The task is to find, among 9 antimony-doped crystals that contain phosphorus, a crystal with a substitution energy of 1.63 eV. The tolerance is 0.05 eV. The calculations use PBEsol in Quantum ESPRESSO 7.5, one candidate at a time. The change in volume per atom of every candidate is known from earlier calculations. It is shown below.

\begin{tabular}{lrrr}
\hline
candidate & crystal structure & defect & change in volume (\%) \\
\hline
Na2Mn2AsP & P4mm & Sb-doped, cell of 24 atoms & 4.78 \\
AlGaInP3 & Imm2 & Sb-doped, cell of 30 atoms & 2.23 \\
Al4Ga2As5P & Cm & Sb-doped, cell of 36 atoms & 1.36 \\
Ga4AsP3 & P-43m & Sb-doped, cell of 32 atoms & 1.55 \\
NaPN2 & I-42d & Sb-doped, cell of 32 atoms & 5.03 \\
AlGaIn3P5 & R3m & Sb-doped, cell of 40 atoms & 1.56 \\
Hf3Ru3As2P & P-6 & Sb-doped, cell of 27 atoms & 1.81 \\
ZrNiP2 & P4/nmm & Sb-doped, cell of 32 atoms & 2.25 \\
LiFeP & P4/nmm & Sb-doped, cell of 24 atoms & 3.51 \\
\hline
\end{tabular}

Earlier results for antimony-doped crystals that contain phosphorus help here. In them, change in volume per atom and substitution energy mostly increase together. The choice of candidate follows from this. We start with Sb-doped Ga4AsP3. The calculation gives 0.78 eV. This is below the target. A larger change in volume per atom should help. Sb-doped ZrNiP2 has a change in volume per atom of 2.25 %, and its result is 1.63 eV. The result lies within the tolerance. So this is the crystal sought.